The question here is at which pressure the c-axis Drude plasma energy of MoP (WC type) reaches 6.11 eV, within 0.01 eV. Calculations with PBEsol in the unnamed plane-wave code are used to answer it. Runs are possible at 0, 2, 4 and 6 GPa and at no other setting.

We start at 2 GPa, which gives 6.16 eV.

This is too high, and one run alone does not show which way to go, so a second run is made at 6 GPa. It gives 6.27 eV.

A linear estimate from the last two runs puts the target at about 0.2 GPa. We run the nearest available setting, 0 GPa, and get 6.11 eV.

This is within the tolerance, so the search ends here after three runs.